### Screening films that contain manganese for a target net spin moment per atom

Using CP2K with LDA, we calculate the net spin moment per atom of 8 films that contain manganese, one at a time, until one reaches 2.598 μB within 0.020 μB. Structural relaxation was done separately, with PBE. Earlier calculations give the density of states near the Fermi level of each candidate, listed below.

| candidate | crystal structure | film | DOS within 0.2 eV of the Fermi level (states/eV per atom) |
|---|---|---|---|
| MnP(001) | Pnma | 5.9 Å | 0.9 |
| MnB(001) | Pnma | 6.2 Å | 0.8 |
| MnFeB8(110) | P2/m | 7.5 Å | 0.3 |
| MnSi(001) | P2_13 | 9.0 Å | 0.6 |
| CaMnSi(100) | P4/nmm | 7.9 Å | 0.6 |
| MnNiGe(11-20) | P6_3/mmc | 8.2 Å | 0.8 |
| Mn2Al5(100) | P4/mbm | 13.2 Å | 0.6 |
| Mn3Sn(0001) | P6_3/mmc | 6.5 Å | 1.0 |

In earlier results for films that contain manganese, candidates with a higher density of states near the Fermi level were mostly those with a larger net spin moment per atom. This informs which one we try next.

MnFeB8(110) comes first, and its net spin moment per atom is 0.041 μB.

The result is below the target. Next is Mn3Sn(0001), with a higher density of states near the Fermi level of 1.0 states/eV per atom, giving 2.589 μB.

This crystal is the one we were looking for, and the search ends here after two runs.